Using CP2K with LDA, we change the biaxial strain in the (0001) plane for Mo2Se3S (P-3m1) until its effective hole mass lies within 0.02 mₑ of 1.05 mₑ. The available settings are -1.5, -0.75, 0, +0.75 and +1.5 %, and no others.

The first run, at +0.75 %, gives 0.79 mₑ. That is too low, and one run does not show which way to go, so a second run follows at −0.75 %: 0.94 mₑ. From a straight line through the last two points, the target lies at about −1.85 %. At −1.5 %, the nearest available setting, the run gives 1.05 mₑ. That meets the target 1.05 mₑ within the tolerance. Search complete after three runs.

Below are the runs described above, in order of execution.

| strain (%) | hole mass (mₑ) |
|---|---|
| 0.75 | 0.79 |
| −0.75 | 0.94 |
| −1.5 | 1.05 |